Search over pressure for a target density in GeBi3SbTe7 (P3m1)

We run Quantum ESPRESSO with rev-vdW-DF2 at several values of the pressure until the density of GeBi3SbTe7 (P3m1) lies within 0.030 g/cm³ of 7.555 g/cm³. Runs are possible only at 0, 1, 2 and 4 GPa, and the search therefore stays within this set.

Starting at 0 GPa, we find 7.205 g/cm³.
The current value is too low. Since pressure raises the density, the search moves to 2 GPa, which gives 7.570 g/cm³.
This is close enough to the target of 7.555 g/cm³, and the protocol ends after two runs.
The runs bracket 7.555 g/cm³, and interpolation places it at approximately 1.92 GPa.